Among 9 crystals of space group P3m1 that contain palladium, I looked for one with a Fermi velocity of 2.98 ×10⁵ m/s (within 0.20 ×10⁵ m/s), calculating candidates one by one with PBE in Quantum ESPRESSO.

From earlier calculations, the mean nearest-neighbour distance is already available for all candidates:

| candidate | mean nearest-neighbour distance (Å) |
|---|---|
| NiPdTeSe | 2.615 |
| PdPtSbI | 2.801 |
| CoNiPd | 2.508 |
| InCuAgPd | 2.735 |
| PdPtBiSb | 2.794 |
| InAgAuPd | 2.813 |
| InCuPd | 2.664 |
| InNiAgPd | 2.684 |
| FePdPt | 2.640 |

For crystals of space group P3m1 that contain palladium, previous results indicate that the mean nearest-neighbour distance and the Fermi velocity tend to rise together: where the mean nearest-neighbour distance is larger, the Fermi velocity is mostly higher as well. This informs the order of candidates.

For the first candidate, PdPtSbI, the Fermi velocity comes out as 5.17 ×10⁵ m/s.

Since the result is above the target, I chose a crystal with a smaller mean nearest-neighbour distance, namely InNiAgPd (2.684 Å), which gave 4.66 ×10⁵ m/s.

The value is too high. Moving to a smaller mean nearest-neighbour distance, the next candidate was NiPdTeSe, with 2.615 Å, and it gave 4.26 ×10⁵ m/s.

That is too high, so the next candidate should have a smaller mean nearest-neighbour distance: CoNiPd, at 2.508 Å. It gave 2.95 ×10⁵ m/s.

This is the crystal in question, and the search ends after four runs.